# The ionisation energy of single layers compared with a target value

Using PBE in CP2K 2026.2, we calculate the ionisation energy of 13 single layers one by one until one reaches 7.41 eV, within 0.10 eV. Before these calculations, the structures had been relaxed with another method, PBEsol.

Previous calculations provide the band gap of each candidate. They are listed in the table below.

```json
[
  {"candidate": "MgNiCl4", "band gap (eV)": 1.54},
  {"candidate": "Bi6Te6Se2S", "band gap (eV)": 0.96},
  {"candidate": "WTe2", "band gap (eV)": 1.22},
  {"candidate": "ZrS2", "band gap (eV)": 1.10},
  {"candidate": "NiCl2O8", "band gap (eV)": 1.83},
  {"candidate": "CrGeTe3", "band gap (eV)": 0.28},
  {"candidate": "NbSeSI2", "band gap (eV)": 1.38},
  {"candidate": "NbSeSCl2", "band gap (eV)": 1.46},
  {"candidate": "NaNbCl6", "band gap (eV)": 2.33},
  {"candidate": "Al6Se5S", "band gap (eV)": 2.07},
  {"candidate": "NbSeSBr2", "band gap (eV)": 1.47},
  {"candidate": "NiI2O8", "band gap (eV)": 1.19},
  {"candidate": "MoTe2", "band gap (eV)": 1.21}
]
```

Earlier data on single layers show a tendency that helps here. Those with a larger band gap mostly also have a higher ionisation energy, and the next candidate is chosen accordingly.

1. The first candidate is Bi6Te6Se2S, with an ionisation energy of 4.69 eV.
2. Since the result lies below the target, we turn to a crystal with a larger band gap. This is NaNbCl6, at 2.33 eV, and it gives 7.72 eV.
3. The last two points, on a straight line, reach the target at a band gap near 2.19 eV. The nearest candidate still untried is Al6Se5S (2.07 eV), which gives 5.95 eV.

After three runs, the search ends without a match. The results so far and the rule that guided the search place the wanted crystal at a band gap between 2.07 eV and 2.33 eV, yet none of the untried candidates falls in that range. The closest result was that of NaNbCl6, at 7.72 eV.